### Protocol: selecting one of the crystals that contain scandium by its volume per atom

Aim: a crystal among 11 crystals that contain scandium with a volume per atom of 26.258 Å³, within 0.600 Å³. Method: PET-MAD-S 1.6+D3(BJ) in UPET, one candidate at a time. Known beforehand is the mean atomic mass of each candidate, as listed here:

```
candidate     structure  mean atomic mass (u)
ScTaCl8              P2                    51
Y2Sc2InN5          C2/m                    45
ScBi2SbTe6          R3m                   135
CsRb2ScF6          I4/m                    46
Sc2AlN3            Immm                    26
ScBiN2             C2/m                    70
Sc4Al2GaInN8       P2/m                    33
ScF3          ReO3 type                    25
LaScSi2O7            C2                    32
YScN2            P4/mmm                    40
YSc2InN4           R-3m                    44
```

In earlier results for crystals that contain scandium, the ones with a higher mean atomic mass have mostly shown a larger volume per atom. This guides which candidate I try next.

My first calculation is for LaScSi2O7. It gives 12.610 Å³. The value is below the target. I move to ScTaCl8, whose mean atomic mass is higher (51 u), and obtain 26.105 Å³. The result is close enough to 26.258 Å³, so this crystal is my answer.